## A target surface energy among films with (11-20) faces

To find a crystal with a surface energy of 1.35 J/m², within 0.05 J/m², among 12 films with (11-20) faces, we calculate the surface energy of the candidates one by one, with MACE-MPA-0+D3(BJ) in MACE. For each candidate the mean nearest-neighbour distance is known from earlier calculations, and the values are as follows.

| candidate | crystal structure | film | mean nearest-neighbour distance (Å) |
|---|---|---|---|
| ScInN2(11-20) | R-3m | 6.5 Å | 2.14 |
| LiTaO3(11-20) | R3c | 5.2 Å | 1.88 |
| MgCdSe2(11-20) | R3m | 4.3 Å | 2.53 |
| MgSnO3(11-20) | R-3 | 7.9 Å | 2.02 |
| CdSiN2(11-20) | R3m | 7.9 Å | 1.83 |
| GaInN2(11-20) | R-3m | 9.4 Å | 2.02 |
| MgCdSeS(11-20) | P3m1 | 8.3 Å | 2.47 |
| Cd3Hg2SeS4(11-20) | R3m | 4.2 Å | 2.50 |
| MgAlInO4(11-20) | R3m | 8.2 Å | 1.92 |
| Al2GaSb3(11-20) | P3m1 | 6.5 Å | 2.63 |
| InCdSbS(11-20) | R3m | 11.0 Å | 2.60 |
| Al2TeC(11-20) | R3m | 9.1 Å | 2.10 |

Earlier results for films with (11-20) faces show that those with a larger mean nearest-neighbour distance mostly have a lower surface energy, and this guides the choice.

Our first choice is MgCdSeS(11-20). The result is 0.54 J/m².

The value falls short, so we go to Al2TeC(11-20), whose mean nearest-neighbour distance of 2.10 Å is smaller. We obtain 0.65 J/m².

Since the value is too low, we pick a candidate with a smaller mean nearest-neighbour distance. That is LiTaO3(11-20), at 1.88 Å, which yields 1.32 J/m².

The search is complete after three runs, since this crystal meets the requirement.